**The thickness of a film with (110) faces at which AlSb (zinc blende) reaches the target ionisation energy**

For AlSb (zinc blende), the ionisation energy is to be brought to 5.14 eV, within 0.02 eV, by varying the thickness of a film with (110) faces. Calculations with PBE in CP2K 2026.2 supply the values. Only the settings 4.4, 6.6, 8.8 and 11 Å can be computed.

At 8.8 Å, the starting point, the result is 4.83 eV. This is too low, and one run does not show which direction to take. A second run at 11 Å gives 4.80 eV. That step moved away from the target, so the search turns to 4.4 Å, on the opposite side. The result is 5.14 eV. The target was 5.14 eV. This result is within the tolerance, so no further run is needed.